## Identifying, among crystals that contain niobium, a crystal with the required volume per atom

Among 11 crystals that contain niobium, we seek one whose volume per atom is 16.0 Å³ within 0.2 Å³, calculating candidates one by one with PBEsol+D3(BJ)+ATM in GPAW 26.7.0.

Each candidate's mean atomic mass is known from the outset and appears in the table that follows.

| candidate | structure | mean atomic mass (u) |
|---|---|---|
| NbRh | P4/mmm | 97.91 |
| NbB2 | P6/mmm | 38.18 |
| Nb3In | Pm-3n | 98.38 |
| SrNbO3 | cubic perovskite | 45.70 |
| Nb3Sn | Pm-3n | 99.36 |
| NbRu | Cmmm | 96.99 |
| NbCo2 | cubic Laves | 70.26 |
| NbRu3 | Cu3Au type | 99.03 |
| Ti3Nb | Cu3Au type | 59.13 |
| TiNb | Cmmm | 70.39 |
| NbRu | CsCl type | 96.99 |

The choice is guided by earlier results for crystals that contain niobium, in which the volume per atom is mostly larger where the mean atomic mass is higher. We begin with Nb3Sn, which gives 17.5 Å³. The value lies above the target, and NbCo2, whose mean atomic mass of 70.26 u is lower, is tried next. The result is 12.0 Å³. To raise the result, a candidate with a higher mean atomic mass is needed, and NbRu3 (99.03 u) is calculated next, giving 14.0 Å³. With three runs completed, the search has to be left unresolved. Its guiding rule and the results to date would place the mean atomic mass of the wanted crystal between 99.03 u and 99.36 u, a window that none of the candidates not yet tried occupies. The nearest approach was Nb3Sn's 17.5 Å³.